The target was a transverse strain of 0.17 % for Ge (diamond), within 0.03 %, reached by varying the strain along [111] under uniaxial stress. The calculations used PBEsol in Quantum ESPRESSO. Runs were possible only at -1.6, -0.8, +0.8 and +1.6 %.

The first run, at +1.6 %, gave -0.23 %. It is known that a crystal that is stretched in one direction usually shrinks across it. Because the current value was too low, +0.8 % was chosen next. It gave -0.12 %. A straight line through the two latest runs gave about -1.31 % for the target, so the next run was at -1.6 %, the closest available. It gave 0.32 %. The last two results, joined by a straight line, pointed to about -0.78 %. The nearest setting was -0.8 %, which gave 0.15 %. This was within the tolerance, and the search for 0.17 % ended after four runs.